## Finding the biaxial strain in the (110) plane that gives a target density for WMoO6 (P4cc)

For WMoO6 (P4cc), I searched for the biaxial strain in the (110) plane that gives a density of 5.38 g/cm³ within 0.03 g/cm³, using PET-OMat-S in UPET 0.3.1. The setting can only take the values -2, -1, 0, +1 and +2 %.

First run, at 0 %: 5.54 g/cm³. Current result: too high. Stretching a crystal usually lowers its density, so the correction points one way, and +2 % is the next run. It gives 5.29 g/cm³. From a linear estimate the target lies at about +1.3 %, so next is +1 %, the closest available. It gives 5.40 g/cm³. That is within the tolerance of the target, so the search stops here after three runs.